We seek, among 11 crystals with the wurtzite structure, one with a minimum direct gap of 3.8 eV (tolerance 0.1 eV). Candidates are calculated one by one with mBJ in VASP 6.6.1. The geometries used here come from relaxations with r2SCAN.

The candidates are listed below with their mean atomic mass, which is known beforehand.

```
candidate  mean atomic mass (u)
ZnTe                      96.49
ZnS                       48.72
ZnO                       40.69
CdTe                     120.00
AlP                       28.98
SiGe                      50.36
HgS                      116.33
MgSe                      51.64
InSb                     118.29
CdS                       72.23
SiSn                      73.40
```

In earlier results for crystals with the wurtzite structure, the mean atomic mass and minimum direct gap mostly move in opposite directions, a higher mean atomic mass going with a smaller minimum direct gap. This shapes the choice. First, ZnTe: 2.5 eV. The result is too low, so a crystal with a lower mean atomic mass comes next: CdS, with a mean atomic mass of 72.23 u. It gives 2.7 eV. Too low. We therefore take ZnS, whose mean atomic mass is lower (48.72 u), and obtain 3.8 eV. This crystal therefore meets the requirement, which ends the search.